Determination of the pressure at which Al3NiPt (P3m1) attains a specified change in volume per atom

The aim is a change in volume per atom of -6.2 % (tolerance 0.3 %) for Al3NiPt (P3m1), to be reached by adjusting the pressure. All runs are carried out with SIESTA 5.4.2 at the LDA level. Calculations are available only at the settings 4, 8, 12 and 16 GPa.

The first run, at 4 GPa, gives -2.3 %. At the outermost setting used in the first run, the value came out too high, which leaves only the settings on one side. Of these, 8 GPa is taken next and gives -4.4 %.

A straight line through the last two runs reaches the target at about 11.4 GPa. The nearest available setting, 12 GPa, gives -6.3 %. The result agrees with the target, -6.2 %, to within the tolerance. The search is therefore stopped.